### Finding the share of P replaced by N that gives InP (zinc blende) a chosen lattice parameter a

What share of P replaced by N brings the lattice parameter a of InP (zinc blende) to 5.195 Å? We accept anything within 0.050 Å and find it with r2SCAN calculations in the unnamed plane-wave code. The list of possible settings is short: 0, 25, 50, 75 and 100 %. Nothing outside that list can be run.

A first run at 50 % gives 5.449 Å. The value is above the target, and one point doesn't show us the direction. A second run at 25 % gives 5.677 Å. A straight line through the last two runs reaches the target at about 78 %. The nearest setting we can use is 75 %, and it gives 5.226 Å. That is within the tolerance of the target, so the search ends here.